# Tuning the volume per atom of CaTiO3 (I4/mcm) by biaxial strain in the (001) plane

The target was a volume per atom of 11.629 Å³ for CaTiO3 (I4/mcm), with a tolerance of 0.040 Å³, and the setting to find was the biaxial strain in the (001) plane. All runs used r2SCAN in VASP. Only the settings -2.4, -1.2, 0, +1.2 and +2.4 % were available for runs, so I could not check anything in between.

I started at 0 %, which gave 11.248 Å³.

With the result too low, I used the fact that stretching a crystal usually gives it more volume to pick the side of the next step. +2.4 % gave 11.628 Å³. That was within the tolerance of the target, so the search stopped there.